### Selecting a crystal by work function from films with (11-20) faces that contain phosphorus

To find which of 9 films with (11-20) faces that contain phosphorus has a work function of 3.0 eV within 0.1 eV, I calculated the candidates one by one using GPAW 26.7.0 at the PBE level.

I list below the mean nearest-neighbour distance of the candidates, as known from earlier calculations.

```
candidate,crystal structure,film,mean nearest-neighbour distance (Å)
Al4P2S3(11-20),P-6m2,11.3 Å,2.29
ZnSiAsP(11-20),R3m,9.7 Å,2.33
ZnGeAsP(11-20),R3m,6.0 Å,2.38
TaNbP2(11-20),P-6m2,8.3 Å,2.49
Ca2P(11-20),R-3m,10.4 Å,2.77
Pb2PF(11-20),R-3m,6.2 Å,2.64
InSb2P3(11-20),P-6m2,7.0 Å,2.52
Ti2PBr(11-20),P-6m2,10.1 Å,2.49
BaAl2P2(11-20),P6_3/mmc,6.0 Å,2.51
```

Earlier results show a tendency among films with (11-20) faces that contain phosphorus: a larger mean nearest-neighbour distance mostly goes with a smaller work function. This served as a guide for the choice.

I began with ZnGeAsP(11-20), which gave 5.2 eV.

The value was too high. Pb2PF(11-20) has a larger mean nearest-neighbour distance (2.64 Å) and gave 4.2 eV.

As the result was above the target, the next candidate needed a larger mean nearest-neighbour distance. Ca2P(11-20), with 2.77 Å, gave 3.0 eV.

Its value matches the target of 3.0 eV within the tolerance, so this is the crystal I was looking for.